Among 11 crystals of space group P-6m2, one with a Young's modulus of 529.64 GPa (tolerance 20.00 GPa) is sought. Each candidate is calculated in turn at the r2SCAN level in the unnamed code. Values of volume per atom for each candidate, from earlier calculations, are listed below.

```
candidate  volume per atom (Å³)
Cu3Ag3Sn2                  16.6
TiTaCo6                    11.4
Zr2TiNbN4                  11.0
VW3N4                       9.8
NbCo6Mo                    11.4
Na6BiSb                    29.9
ZrHf3N4                    11.7
NbMo3N4                    10.2
Zr2TaNbN4                  11.3
HfNb3N4                    10.9
WMo2C3                     10.4
```

For crystals of space group P-6m2, earlier results indicate that a larger volume per atom mostly goes with a lower Young's modulus. The next candidate is chosen on this basis.

For Zr2TaNbN4, the first candidate, the calculated Young's modulus is 430.88 GPa.

Too low. Moving to a smaller volume per atom, the next run is VW3N4 (volume per atom 9.8 Å³), with a result of 518.89 GPa.

The crystal therefore matches the target, and no further candidates are needed.